Calculations with PBE in GPAW are used to find, among 9 crystals of two elements, one whose Fermi velocity is 3.42 ×10⁵ m/s within 0.30 ×10⁵ m/s. Candidates are taken one at a time. For each candidate, the volume per atom is already known from previous calculations and is tabulated below.

| candidate | volume per atom (Å³) |
|---|---|
| NbV (CsCl type) | 15.9 |
| Ga2Au (antifluorite) | 19.9 |
| Al3In (Cu3Au type) | 19.3 |
| PdIr2 (I4/mmm) | 14.7 |
| FeAg (R-3m) | 15.1 |
| InS (rock salt) | 22.9 |
| RuRe (CsCl type) | 14.7 |
| LaCu2 (P6/mmm) | 21.1 |
| CoPd (WC type) | 13.4 |

In earlier results for crystals of two elements, a higher Fermi velocity was mostly found where the volume per atom was larger. This relation, limited to crystals of two elements, is used to select candidates.

For LaCu2, the first candidate, the Fermi velocity comes out at 5.18 ×10⁵ m/s. Too high, so the search moves to a smaller volume per atom. Al3In, at 19.3 Å³, yields 12.17 ×10⁵ m/s. The result for Al3In moved away from the target, against the rule of thumb, so volume per atom is not all that counts. The search continues. Since the result exceeds the target, CoPd is chosen next for its smaller volume per atom of 13.4 Å³. Its value is 3.29 ×10⁵ m/s. The search therefore ends here, after three runs, with this crystal as the answer.